The search covers 16 crystals of the CsCl type and looks for a volume per atom of 27.4 Å³ within 0.6 Å³. Each candidate is calculated in turn with SCAN in VASP. The mean atomic mass of each candidate is already known:

```
candidate,mean atomic mass (u)
AuIr,194.6
LuHg,187.8
AlPd,66.7
ScAg,76.4
ScCu,54.3
MnCo,56.9
SrTl,146.0
AlIr,109.6
YRh,95.9
InGe,93.7
ScAu,121.0
MgAg,66.1
LaAg,123.4
LuZn,120.2
CaPd,73.2
AlCu,45.3
```

The choice is guided by earlier results for crystals of the CsCl type: a higher mean atomic mass there mostly comes with a larger volume per atom.

First, YRh is calculated. Its volume per atom is 19.8 Å³.

This is too low, so the next candidate has a higher mean atomic mass: SrTl, with 146.0 u. It gives 32.7 Å³.

From a straight line through the last two runs, the target lies near a mean atomic mass of 125.4 u. LaAg (123.4 u) is nearest among the rest and gives 27.3 Å³.

This is the crystal being looked for. The search ends after three runs.